The volume per atom of Cu2Ag3AuSn2 (Amm2) is to be brought to 16.795 Å³, with a tolerance of 0.010 Å³, by varying the biaxial strain in the (001) plane. All values are obtained from PBEsol calculations in GPAW 26.7.0. Only a limited set of settings is available for the calculations, namely -2.25, -1.5, -0.75 and 0 %.

The first run, at −2.25 %, gives 16.718 Å³. The next setting is fixed by the observation that stretching a crystal usually gives it more volume. As the present value is too low, the run is made at −1.5 %. It gives 16.792 Å³. The required value, 16.795 Å³, is reproduced within the tolerance, and the search is concluded.